Candidates are taken from 12 crystals that contain aluminium and calculated one by one with VASP at the PBEsol level, until one has a formation energy within 0.0300 eV/atom of -0.8821 eV/atom. Table: volume per atom per candidate, from earlier calculations.

| candidate | structure | volume per atom (Å³) |
|---|---|---|
| Al6Ni | R-3m | 15.043 |
| Al4GaInAs2P4 | C2 | 21.942 |
| Al3Ni4Pt | Im-3m | 12.057 |
| CrAlWN3 | R32 | 8.923 |
| AlGaBN3 | P3m1 | 9.258 |
| MnAlBi2O6 | Amm2 | 11.712 |
| Al5GaP4N2 | Cm | 16.583 |
| AlGa3Bi3As | Pmm2 | 29.300 |
| Al5Sb4As | Cm | 28.013 |
| Al4CoRh2Ru | P4mm | 12.697 |
| Al3NiCuRh | P4mm | 12.605 |
| Al2InN3 | P3m1 | 12.066 |

Earlier results for crystals that contain aluminium show that those with a larger volume per atom mostly have a higher formation energy. This guides the choice of candidates.

For AlGa3Bi3As, the first candidate, the calculation gives -0.0053 eV/atom. Since the value is above the target, Al5GaP4N2 is chosen for its smaller volume per atom (16.583 Å³). Result: -0.6018 eV/atom. A straight line through the last two results puts the target at a volume per atom of about 10.607 Å³. Of the candidates left, MnAlBi2O6 comes nearest, at 11.712 Å³, and it gives -1.8212 eV/atom. Linear estimate from the last two results: volume per atom ≈ 15.463 Å³. Nearest remaining candidate: Al6Ni (15.043 Å³), result -0.1346 eV/atom. Fitting a straight line to the last two points gives a volume per atom of about 13.567 Å³. Al4CoRh2Ru, at 12.697 Å³, is the nearest match left. It yields -0.8720 eV/atom. The result matches -0.8821 eV/atom, so this crystal is the one sought. The search ends after five runs.